### Solving for biaxial strain in the (110) plane: the density of KLaSn2O6 (P4/mmm)

The task: find the biaxial strain in the (110) plane at which KLaSn2O6 (P4/mmm) has a density of 6.51 g/cm³, to within 0.01 g/cm³. We compute with LDA in VASP. The set of possible settings consists of 0, +0.5, +1 and +1.5 % and nothing in between.

We start at +1.5 % and obtain 6.39 g/cm³. We know that stretching a crystal usually lowers its density. With the current value too low, this points to +0.5 %, which yields 6.47 g/cm³.

A linear estimate puts the target at about 0.00 %. The closest available setting is 0 %, which yields 6.51 g/cm³. This matches the target 6.51 g/cm³ within the tolerance, so no further run is needed. The search uses three runs.

Below, the runs appear in the order in which we perform them.

| strain (%) | density (g/cm³) |
|---|---|
| 1.5 | 6.39 |
| 0.5 | 6.47 |
| 0 | 6.51 |